Selecting one of the crystals that contain silicon by effective electron mass

Which of 13 crystals that contain silicon has an effective electron mass of 0.08 mₑ, within 0.01 mₑ? To answer this, candidates are calculated one after another using r2SCAN+SOC in the unnamed plane-wave code. The band gap of each candidate is known from earlier calculations and is listed below.

\begin{tabular}{lrr}
\hline
candidate & structure & band gap (eV) \\
\hline
Cd2SiGeAs4 & I-4 & 0.5 \\
MgCu2SiSe4 & I-42m & 1.2 \\
Cd2SiGeP4 & I-4 & 1.6 \\
MgCuAgSiSe4 & I-4 & 1.1 \\
MgSiSnO5 & Amm2 & 3.1 \\
CaCu2SiSeS3 & Cm & 1.8 \\
ZnCu2SiSeS3 & Cm & 1.4 \\
Si11Ge & P3m1 & 0.7 \\
ZnSiSbAs & I2\_12\_12\_1 & 0.5 \\
Si5GeC6 & P3m1 & 2.1 \\
CdAg2SiTe4 & I-42m & 0.4 \\
Si5SnC6 & P3m1 & 1.2 \\
BeCu2SiSeS3 & Cm & 1.6 \\
\hline
\end{tabular}

The choice is guided by earlier results for crystals that contain silicon, in which a larger band gap usually accompanies a larger effective electron mass. Si5SnC6 is taken first, and its effective electron mass is 0.47 mₑ. With the value above the target, a candidate with a smaller band gap is needed, and CdAg2SiTe4 (0.4 eV) gives 0.08 mₑ. This meets the target of 0.08 mₑ to within tolerance, and the search among the crystals ends.